Which of 11 crystals of space group P3m1 has a mean nearest-neighbour distance of 2.4371 Å, to within 0.0200 Å? To answer this, the mean nearest-neighbour distance is calculated for one candidate at a time, with BEEF-vdW in VASP. For each candidate we already know the mean atomic mass, as listed below.

| candidate | mean atomic mass (u) |
|---|---|
| InBSb2 | 92 |
| ZnCd5Te6 | 116 |
| SiC | 20 |
| MgSnPbTe3 | 122 |
| MgSnPbS3 | 74 |
| GaInP2 | 62 |
| ZnCd5S6 | 68 |
| Ga8Sb7P | 90 |
| Zn2Cd2Te3Se | 102 |
| NbMo2Te4Se2 | 106 |
| ZnCd5Se6 | 92 |

For crystals of space group P3m1, previous results indicate that the mean nearest-neighbour distance is mostly larger where the mean atomic mass is higher. The search makes use of this when choosing the next crystal. For the first candidate, MgSnPbS3, the mean nearest-neighbour distance comes out at 2.8250 Å. Since the value exceeds the target, the next candidate should have a lower mean atomic mass. This is SiC, at 20 u, which yields 1.8920 Å. Assuming a straight line through the last two results gives an estimated mean atomic mass of 52 u. Of the candidates still open, GaInP2, with 62 u, is closest. It gives 2.4442 Å. This crystal meets the requirement, and the search is complete.